Target: a volume per atom of 15.35 Å³ for Al2AsN (Pmn2_1), within 0.01 Å³. The setting to vary is the strain along [100] under uniaxial stress. All runs use PET-MAD-S 1.6 in UPET. The search is limited to -1, 0, +1 and +2 %. Runs cannot be made at any other setting.

At 0 %, the first calculation gives 15.42 Å³.
So far the result is too high. Since stretching a crystal usually gives it more volume, the search moves to −1 %. That run gives 15.35 Å³.
The result meets the target of 15.35 Å³ within the tolerance. The search stops after two runs.